The aim is to find the biaxial strain in the (001) plane that gives ZnInSiN3 (Cc) a minimum direct gap of 3.02 eV, to within 0.01 eV. We run calculations with GLLB-SC in GPAW 26.7.0 to find it. The relaxation of the structures was done beforehand, with r2SCAN. The runs are limited to -1.2, 0, +1.2 and +2.4 %.

We start at +2.4 %. The result is 2.92 eV. The search started at one end of the range, and the result was too low. That leaves only the settings on one side. I chose +1.2 % for the next run. The result was 3.02 eV. So the target of 3.02 eV is met within the tolerance. It took two runs.